Here we ask which of 10 films with (110) faces comes within 0.100 eV of an ionisation energy of 4.449 eV. Calculations with LDA in VASP are run for one candidate after another. Earlier calculations give us a starting point: the band gap of each candidate, shown in the table below.

```
candidate      crystal structure                     film  band gap (eV)
SnPbSe2(110)                   –   9 Å, Sn at the surface          0.752
Ge(110)                  diamond         10.1 Å, H-capped          0.631
BaSrTe2(110)                   –  10 Å, Sr at the surface          1.506
In3Sb2As(110)                  –  14 Å, As at the surface          0.400
CaO(110)               rock salt                   13.3 Å          2.380
Si2N2O(110)               Cmc2_1                   14.0 Å          3.697
SiC(110)             zinc blende          7.7 Å, H-capped          1.957
Ta2O5(110)                  Cmmm                    3.7 Å          2.815
AgGaS2(110)                I-42d                    5.9 Å          1.647
In2Si2O7(110)               C2/m                   15.4 Å          2.426
```

Among films with (110) faces, a larger band gap usually goes with a higher ionisation energy, according to earlier results. This helps us decide which candidate to try next.

Starting with SiC(110), we find an ionisation energy of 5.268 eV.

We are too high, which points to a crystal with a smaller band gap. With 1.506 eV, BaSrTe2(110) fits, and it gives 4.532 eV.

BaSrTe2(110) comes out at 4.532 eV, which meets the target, so we can stop here after two runs.